Calculations with MACE-MPA-0, performed in MACE, are used to determine the biaxial strain in the (001) plane at which Ta2CrC3 (Immm) attains a mean nearest-neighbour distance of 2.1586 Å, to within 0.0010 Å. The set of settings at which calculations were possible is limited to -2, -1, 0, +1 and +2 %.

The first calculation, at 0 %, gives 2.1532 Å. At this stage the result is too low. It is known that stretching a crystal usually moves its atoms apart, and the search therefore moves to +2 %. This setting gives 2.1632 Å. On a linear estimate from the last two points, the target should be reached at roughly +1.1 %. At +1 %, the nearest setting available, the calculation gives 2.1580 Å. With this result inside the tolerance, the search is complete after three runs.